Finding the strain along [001] under uniaxial stress that sets the density of YAs (rock salt)

The density of YAs (rock salt) should come to 5.53 g/cm³, give or take 0.01 g/cm³. We vary the strain along [001] under uniaxial stress and compute the density with PBE in CP2K 2026.2. Calculations exist for -2.25, -1.5, -0.75 and 0 % and for no other settings.

We start at -2.25 %. The result is 5.59 g/cm³. So far the result is too high. We know that stretching a crystal usually lowers its density. This points to -1.5 %, which gives 5.56 g/cm³. From the last two runs, a straight line hits the target at roughly -0.75 %. At -0.75 %, the closest setting, the result is 5.53 g/cm³. That is close enough to 5.53 g/cm³. The search stops after three runs.